**Screening crystals of space group Fm-3m that contain oxygen for a given minimum direct gap**

The aim is to find, among 10 crystals of space group Fm-3m that contain oxygen, one whose minimum direct gap equals 2.2 eV within 0.1 eV. Candidates are calculated one at a time with WC, using FLEUR. The geometries entering these calculations had been relaxed with PBEsol.

Below, each candidate is listed with its known mean atomic mass.

```json
[
  {"candidate": "Sr2CaMoO6", "mean atomic mass (u)": 40.7},
  {"candidate": "Na2NbVO6", "mean atomic mass (u)": 28.6},
  {"candidate": "K2TaNbO6", "mean atomic mass (u)": 44.8},
  {"candidate": "Sr2HfPbO6", "mean atomic mass (u)": 65.7},
  {"candidate": "TiSnPb2O6", "mean atomic mass (u)": 67.7},
  {"candidate": "Sr2VGaO6", "mean atomic mass (u)": 39.2},
  {"candidate": "Sr2HfSnO6", "mean atomic mass (u)": 56.8},
  {"candidate": "Ba2CaMoO6", "mean atomic mass (u)": 50.7},
  {"candidate": "Ti2GeSnO6", "mean atomic mass (u)": 38.3},
  {"candidate": "Sr2ZrHfO6", "mean atomic mass (u)": 54.1}
]
```

For crystals of space group Fm-3m that contain oxygen, earlier results indicate that the minimum direct gap is mostly larger where the mean atomic mass is higher. This trend guides the search. For Ti2GeSnO6, the first candidate, the minimum direct gap comes out as 1.3 eV. Being below the target, the result calls for a higher mean atomic mass. The next candidate, Ba2CaMoO6 at 50.7 u, gives 2.2 eV. With a result matching 2.2 eV, this crystal is the one sought, identified after two runs.